This entry seeks the shear strain between [001] and [110] at which Sr3FeWO7 (I4mm) has a mean nearest-neighbour distance of 2.1030 Å. A deviation of 0.0005 Å is accepted. The runs use PBE in Quantum ESPRESSO 7.5. Each run must use one of the settings 0, +1.8, +3.6 and +5.4 %.

The search starts at +3.6 %. The value there is 2.0972 Å. The target is higher. With one run only, the way to go is unclear. The next run is at +5.4 %. It gives 2.0936 Å. A straight line through the last two runs reaches the target at about +0.7 %. The nearest available setting is 0 %. It gives 2.1027 Å. The result matches the target of 2.1030 Å within the tolerance. The search stops after three runs.